We want the pressure at which Pt3TeSe4S (Cm) has a lattice parameter c of 8.34 Å, give or take 0.02 Å, and find it with rev-vdW-DF2 in VASP. Only the settings 0, 1, 2 and 3 GPa are available for runs.

At 0 GPa, the first value obtained is 8.37 Å. The value so far is too high. Since pressure usually shortens the lattice parameters, the next run moves to 1 GPa, which gives 8.29 Å. Since 0 GPa and 1 GPa are next to each other among the settings and the target of 8.34 Å lies between their results, there is nothing further to try. Neither is within the tolerance. The nearer result is 8.37 Å, for 0 GPa, and a straight line between the two reaches the target at about 0.4 GPa.